**Matching a wanted band gap among crystals of four elements**

Using HLE17 in VASP, I searched 11 crystals of four elements for a band gap of 2.57 eV, within 0.10 eV, one calculation at a time. I used crystal structures that had already been relaxed with r2SCAN.

Each candidate's mean atomic mass was available before the search:

| candidate | mean atomic mass (u) |
|---|---|
| Zn2AgBO4 (I-42m) | 39 |
| Cu2ZnSnS4 (I-42m) | 55 |
| Sc2GaIn2N5 (R-3m) | 46 |
| Ba2TiSnO6 (Fm-3m) | 54 |
| In4AgAu3O8 (Imm2) | 80 |
| Al4AgAu3O8 (Imm2) | 58 |
| CaNbVO6 (P-1) | 31 |
| CdCuGe2P4 (I-4) | 56 |
| Ga4GeSb2Te (Cm) | 90 |
| Mg2Cd2HgTe5 (R3m) | 111 |
| GaInAu2S4 (I-4) | 88 |

Earlier results offer a useful hint for crystals of four elements. Those with a higher mean atomic mass mostly have a smaller band gap, so I chose with that in mind.

First up is Sc2GaIn2N5, with a band gap of 1.85 eV.

Falling short of the target, I turned to a crystal with a lower mean atomic mass, CaNbVO6 at 31 u. It gives 2.62 eV.

With this, the search is over: this crystal is the one I was after.